The question is at which pressure the lattice parameter a of Sb (R-3m) reaches 4.288 Å, within 0.002 Å. Calculations with PBEsol+D3 in GPAW answer it. Runs are available only at 0, 0.5, 1 and 2 GPa.

At 0 GPa, the first run gives 4.298 Å. So far the value is too high. It is known that pressure usually shortens the lattice parameters. The search therefore moves to 1 GPa, which gives 4.279 Å. A straight line through the last two points crosses the target at about 0.53 GPa. The run at 0.5 GPa, the nearest setting, gives 4.288 Å. This is within the tolerance. The search ends here.